A change in volume per atom of -9.248 %, within 0.300 %, was sought for SrIrPb2O6 (Fm-3m) by varying the pressure. All runs were performed with CHGNet 0.3.0 in the chgnet package. Only the values 3, 6, 9 and 12 GPa can be sampled in the calculations.

Initially, a value of -2.688 % was obtained at 3 GPa. With the first run placed at the end of the range and its value found to be too high, the settings on one side were excluded. The calculation at 9 GPa followed and gave -7.580 %. By a linear estimate, the target is reached at about 11.0 GPa. The run at the nearest setting, 12 GPa, yielded -9.307 %. This lies within the tolerance, and the search was ended after three runs.